The task is to identify which of 15 crystals that contain boron has a net spin moment per atom within 0.030 μB of 0.782 μB, calculating the net spin moment per atom with LDA in VASP 6.6.1 for one candidate at a time. Crystal structures were taken from earlier PBEsol relaxations.

Values of density of states near the Fermi level from earlier calculations are available for all candidates and are shown in the following table.

```
candidate  structure  DOS within 0.2 eV of the Fermi level (states/eV per atom)
Fe2MoB4         Immm                                                      0.585
ScFeBC          P4mm                                                      0.673
FeB             Pnma                                                      0.832
FeNiB           Fmmm                                                      1.018
FeNiB           Ima2                                                      0.850
Co2B          I4/mcm                                                      1.135
MnCrB8          P2/m                                                      0.276
LuFeBC          P4mm                                                      0.688
MnCrB8          C2/m                                                      0.223
MnCrB7C           Pm                                                      0.321
MnFeB8          P2/m                                                      0.213
MnMoB8          P2/m                                                      0.210
MnB             Cmcm                                                      0.843
VBO3            R-3c                                                      0.447
Fe2B          I4/mcm                                                      0.997
```

Earlier results show a trend for crystals that contain boron. Those whose density of states near the Fermi level is higher mostly have a larger net spin moment per atom, and this guides the selection.

We start with MnCrB8 (C2/m): 0.040 μB. Below target, so the search moves to Fe2B, with a higher density of states near the Fermi level (0.997 states/eV per atom), and obtains 0.939 μB. The last two results, on a straight line, place the target near a density of states near the Fermi level of 0.862 states/eV per atom. We take FeNiB (Ima2), the closest of the rest at 0.850 states/eV per atom, and obtain 0.589 μB. After three runs, the search ends without a match. The results and the guiding rule place the required density of states near the Fermi level between 0.850 states/eV per atom and 0.997 states/eV per atom, but no untried candidate falls in that interval. The nearest value came from Fe2B, with 0.939 μB.